Using LDA in VASP, we calculate the effective hole mass of 12 crystals of space group C2/m one at a time until one reaches 0.45 mₑ, within 0.07 mₑ.

We already know the band gap of each candidate from previous calculations. The values are as follows.

\begin{tabular}{lr}
\hline
candidate & band gap (eV) \\
\hline
TiO2 & 2.8 \\
La2YAlO6 & 3.9 \\
ScAlO3 & 3.9 \\
Sc3Ga2N5 & 1.0 \\
La2LuAlO6 & 3.7 \\
Si3SnO8 & 3.6 \\
Ti3SnO8 & 1.6 \\
ZrHf2Se2S4 & 0.3 \\
SiGeSn2O8 & 1.7 \\
Y6ScInN8 & 0.4 \\
La2AlBiO6 & 2.3 \\
Sc3GaIn2N6 & 0.5 \\
\hline
\end{tabular}

Earlier results on crystals of space group C2/m point to a trend: where the band gap is larger, the effective hole mass is mostly larger. This trend guides the choice.

For ScAlO3, our first candidate, the effective hole mass is 2.04 mₑ.

Too high. A smaller band gap should help, so we try Ti3SnO8 (1.6 eV) and get 2.23 mₑ.

Contrary to the rule of thumb, Ti3SnO8 takes us further from the target. Clearly, the band gap is not all that counts. Since the value lies above the target, we move to a smaller band gap and take Y6ScInN8, at 0.4 eV. It yields 0.53 mₑ.

We fit a straight line to the last two results and read off a band gap of about 0.3 eV. Next is ZrHf2Se2S4, whose band gap of 0.3 eV is closest. It gives 0.46 mₑ.

This crystal meets the requirement, and we end the search.